Using GPAW with revPBE, we calculate the mean nearest-neighbour distance of 11 crystals that contain gallium one at a time, until one reaches 1.79 Å within 0.02 Å. Each candidate comes with a known mean atomic mass, listed here.

```
candidate           mean atomic mass (u)
ScGaIn2O6 (R3)                        44
AlGa3As2P2 (Amm2)                     56
GaCo (CsCl type)                      64
GaAlAs2 (P3m1)                        62
GaAlN2 (P-4m2)                        31
GaAlP2 (P3m1)                         40
Al2GaB3P3N3 (P31m)                    24
Al2GaSb2As (Imm2)                     74
ScGaN2 (P-4m2)                        36
AlGaIn2N4 (Pm)                        48
Al6Ga2As7P (Cm)                       54
```

Earlier results for crystals that contain gallium show that those with a higher mean atomic mass mostly have a larger mean nearest-neighbour distance. We use this to guide the choice of candidates.

The first candidate is ScGaN2, and its mean nearest-neighbour distance comes out as 2.05 Å. We are above the target, and a crystal with a lower mean atomic mass comes next: Al2GaB3P3N3, at 24 u. Its result is 1.79 Å. This crystal is the one we were looking for, so the search ends here.